# Pressure and the lattice thermal conductivity at 300 K of Al2TeSe4 (I4/m)

Calculations with PET-OMat-S in UPET show at which pressure the lattice thermal conductivity at 300 K of Al2TeSe4 (I4/m) comes to 4.95 W/(m K), within 0.04 W/(m K). The available settings are 0, 0.5, 1 and 1.5 GPa. No others can be used.

The search begins at 0.5 GPa, with a result of 4.76 W/(m K). The value is too low. A single run gives no direction, so we try 1.5 GPa. The result is 5.17 W/(m K). The last two runs define a straight line. It meets the target near 0.96 GPa. The nearest setting we can use is 1 GPa, which gives 4.98 W/(m K). The result lies within the tolerance. No further runs are needed.